**Matching a required formation energy among crystals that contain copper**

Among 10 crystals that contain copper, which one reaches a formation energy of -0.530 eV/atom within 0.060 eV/atom? PBEsol calculations in VASP 6.6.1 test one candidate at a time.

The mean atomic mass of the candidates, known in advance, is listed below.

```
candidate     structure  mean atomic mass (u)
Cu2Ag4AsPSe8         C2                    81
TiCrCuTe4          Ima2                    96
Cu3AgBr4          Pm-3m                    77
HfGa2Cu2SnO8       Imm2                    49
Al5CoNi2CuIr         Pm                    57
AlCuRh2          P4/mmm                    74
ZnCr4CuO8         I-4m2                    33
TiCu4Ag           F-43m                    68
Al3CuPtIr          Pmmm                    89
NiCuTe2            R-3m                    94
```

The search is guided by a trend seen in earlier results for crystals that contain copper: where the mean atomic mass is higher, the formation energy is mostly higher as well.

First comes Cu2Ag4AsPSe8. Its formation energy is -0.072 eV/atom. This is too high, so the next candidate has a lower mean atomic mass: AlCuRh2, at 74 u. It gives -0.518 eV/atom. This is the crystal that was looked for, and the search stops here.